To identify a crystal with a band gap of 3.0 eV (tolerance 0.1 eV) among 8 crystals that contain sulfur, HSE06@PBE calculations were run in GPAW for one candidate at a time. These calculations were performed on structures previously relaxed with PBE. Known values of the mean atomic mass for all candidates were as follows.

| candidate | structure | mean atomic mass (u) |
|---|---|---|
| GeSnS2 | Cm | 64 |
| MgSnPb4Se5S | Pm | 117 |
| LiAlS2 | R3m | 25 |
| ZnCd2TeSeS | Pmn2_1 | 88 |
| MgZn3SeS3 | Pm | 49 |
| Zn4TeS3 | Cm | 61 |
| Li6Hf2S7 | C2/c | 42 |
| BaZrAl2S6 | I-42m | 47 |

Candidates were selected using the trend found earlier for crystals that contain sulfur: a higher mean atomic mass mostly came with a smaller band gap. The first candidate was ZnCd2TeSeS, for which the band gap came out as 1.2 eV. Since the value fell short of the target, the next candidate had a lower mean atomic mass. This was Li6Hf2S7 (42 u), which gave 3.0 eV. This value agreed with the target of 3.0 eV within the tolerance, and the crystal was taken as the one sought.